The search covers 14 crystals of two elements and seeks a minimum direct gap of 1.61 eV, within 0.10 eV. Each step is one r2SCAN+D3(BJ) calculation in the unnamed code.

Table: formation energy for each candidate, from earlier calculations.

```
candidate        formation energy (eV/atom)
GaSe (R3m)                            -0.68
SrO (rock salt)                       -3.05
HfO2 (I4_1/amd)                       -3.78
SnO2 (rutile)                         -1.93
HfSe2 (R-3m)                          -1.55
SbS2 (C2/m)                           -0.32
HfO2 (P2_1/c)                         -3.84
WSe2 (R3m)                            -0.62
V2O5 (Pmmn)                           -2.45
Nb2O5 (Pmmn)                          -2.87
InS (P-6m2)                           -0.76
WSe2 (P6_3/mmc)                       -0.62
ZnS (R3m)                             -1.03
MoS2 (P6_3/mmc)                       -1.07
```

Earlier results for crystals of two elements show that those with a higher formation energy mostly have a smaller minimum direct gap. This guides the choice.

1. The search starts with SbS2, which gives 0.94 eV.
2. To raise the result, the next crystal has a lower formation energy: ZnS, -1.03 eV/atom, giving 2.80 eV.
3. The result is above the target. A higher formation energy is needed, so WSe2 (R3m) (-0.62 eV/atom) comes next and gives 1.71 eV.

This matches the target of 1.61 eV, so this crystal is the one sought. The search ends after three runs.